The question addressed here is which of 13 crystals that contain antimony has a Debye temperature of 182.27 K, within 7.00 K. The Debye temperature is calculated with SevenNet-0 in SevenNet for one candidate at a time.

For each of the candidates, the volume per atom is known from previous calculations, as summarised in the table that follows.

```
candidate,structure,volume per atom (Å³)
In3SbAs2,Cm,31.8
In6Sb2AsP3,Cm,30.2
Al3In3SbAs3P2,P31m,26.3
ZnInNiSb,P3m1,19.6
Ga2SbP,P-4m2,24.8
BaTaSbO6,P312,16.3
BiSbO4,P2_1/c,15.3
Ca2SbF,P4/mmm,25.5
In3SbAsP,Cm,30.6
Al6Sb2AsP3,Pm,23.8
Ga3SbAs2,P3m1,25.7
Na4Ta3SbO12,P-1,12.0
Al3SbAs2,P3m1,25.5
```

Previous results for crystals that contain antimony suggest an opposing trend: where the volume per atom is larger, the Debye temperature is mostly lower, and the search draws on this.

The search opens with In3SbAs2, for which the Debye temperature comes to 168.70 K. Since this is too low, a crystal with a smaller volume per atom is taken next: In6Sb2AsP3, with a volume per atom of 30.2 Å³, which gives 181.86 K. This crystal thus meets the target of 182.27 K, which concludes the search.